Dependence of the bulk modulus of TiNiGe (half-Heusler) on share of Ti replaced by Zr

For TiNiGe (half-Heusler), the share of Ti replaced by Zr is sought that gives a bulk modulus of 155.3 GPa, with a tolerance of 0.6 GPa. All runs use PBE0 in the unnamed code. Calculations can be carried out at the following settings only: 0, 25, 50, 75 and 100 %.

First setting: 25 %. Result: 161.8 GPa. With the result above the target and only one point available, a probe at 75 % follows and yields 155.7 GPa. This is within the tolerance, and the search ends.